Here the task is to pick, out of 13 films with (100) faces that contain molybdenum, one whose surface energy is 3.98 J/m², within 0.06 J/m². Each candidate is run separately with PBEsol in the unnamed code. From earlier calculations, the mean nearest-neighbour distance of each candidate is already known:

```
candidate        crystal structure    film  mean nearest-neighbour distance (Å)
NbW2Mo3(100)                  C2/m  19.0 Å                               2.6808
Ni4Mo(100)                    I4/m   5.7 Å                               2.3936
FeMoSi2(100)                  P2_1   9.3 Å                               2.3429
W2MoSi4Ge2(100)               Fmm2   4.6 Å                               2.5444
Ta2Mo2CN(100)                I-4m2   6.5 Å                               2.0812
Ti2MoGe2(100)               P4/mbm  13.2 Å                               2.5478
W2MoSi6(100)                  C2/m  15.6 Å                               2.5609
WMo(100)                      C2/m   4.4 Å                               2.5652
WMo8(100)                   I4/mmm   9.4 Å                               2.6251
WMoSi4(100)                   C2/m  15.6 Å                               2.5584
NiPtMo(100)                   Imm2   6.7 Å                               2.5294
TiMo8(100)                  I4/mmm   9.4 Å                               2.5999
TiMoN(100)                    Imma   8.3 Å                               2.0103
```

To pick the next candidate, it helps that earlier results for films with (100) faces that contain molybdenum show the surface energy mostly rising with the mean nearest-neighbour distance: a larger mean nearest-neighbour distance tends to mean a higher surface energy.

For TiMoN(100), the first candidate, the calculation gives 2.22 J/m². With the last result too low, WMo8(100) follows (mean nearest-neighbour distance 2.6251 Å, which is larger), and it gives 3.54 J/m². Too low. Moving to a larger mean nearest-neighbour distance, the next candidate is NbW2Mo3(100) at 2.6808 Å, giving 4.00 J/m². With that, the search is over, since this crystal meets the target within tolerance.